For HfTiS4 (P2/m), we search for the pressure that gives a lattice parameter a of 5.39 Å within 0.01 Å, using PBE+D3(BJ) in VASP. Runs exist only at the following settings: 0, 1, 2 and 4 GPa.

Starting at 0 GPa, the calculation gives 5.64 Å. So far the result is too high. Because pressure usually shortens the lattice parameters, the next run uses 2 GPa and obtains 5.48 Å. From a linear estimate through the last two points, the target lies near 3.1 GPa. We take 4 GPa, the nearest setting, and get 5.38 Å. This lies within the tolerance, so the search stops.

The table below lists every run described above, in the order we made them.

| pressure (GPa) | a (Å) |
|---|---|
| 0 | 5.64 |
| 2 | 5.48 |
| 4 | 5.38 |